For ZnSiN2 (R-3m), the band gap is to reach 2.27 eV, within 0.03 eV. The share of Zn replaced by Mg needed for this is found with PBE calculations in VASP 6.6.1. The calculations cover only the settings 0, 25, 50, 75 and 100 %.

At 25 %, the first run gives 2.20 eV.

The result is too low, but one run cannot show which way to move. A second run at 50 % gives 2.27 eV.

This lies close enough to the target of 2.27 eV. The search stops after two runs.